Target: band gap of 2.6 eV ± 0.1 eV among 13 crystals of space group R3m. Candidates are calculated one by one with r2SCAN in GPAW. The crystal structures had been relaxed with PBEsol before these calculations. The table lists the mean atomic mass, known beforehand, for each candidate.

```
candidate,mean atomic mass (u)
Si3Sn,50.74
ZnAlPS,38.85
Ca3AsPO8,27.24
InAlSb2,96.33
SiGeSn2,84.53
ZnSiN2,30.37
KBrO3,33.40
HgZnTe2,130.29
NaAsTeSe,76.12
AlGaAsP,50.65
ScGaO3,32.54
In2SbAs,106.58
AlInAs2,72.91
```

In earlier results for crystals of space group R3m, mean atomic mass and band gap mostly move in opposite directions: a higher mean atomic mass goes with a smaller band gap. The next candidate is chosen on that basis. The search starts at SiGeSn2, which gives a band gap of 0.2 eV. Below target. Next is KBrO3, with a lower mean atomic mass of 33.40 u: 3.9 eV. From the last two results on a straight line, the target lies at about 51.36 u in mean atomic mass. The run on Si3Sn (50.74 u) gives 0.3 eV. Drawing a straight line through the last two results gives about 39.66 u for the mean atomic mass. Of those left, ZnAlPS (38.85 u) is nearest: 2.5 eV. This crystal matches the target within the tolerance, which ends the search after four runs.